### Adjusting pressure to reach a target maximum zone-centre phonon frequency without LO shift in BN (P6_3/mmc)

Calculations at the GFN1-xTB level in tblite 0.8.0 are used here to find at which pressure the maximum zone-centre phonon frequency without LO shift of BN (P6_3/mmc) equals 1274 cm⁻¹, within 1 cm⁻¹. For now, the runs are limited to the settings 0, 1, 2 and 4 GPa.

At 1 GPa, the first result is 1260 cm⁻¹.

As the value is below the target and the direction is not yet known, a run at 4 GPa follows. The result is 1274 cm⁻¹.

This lies within the tolerance, so the search ends here.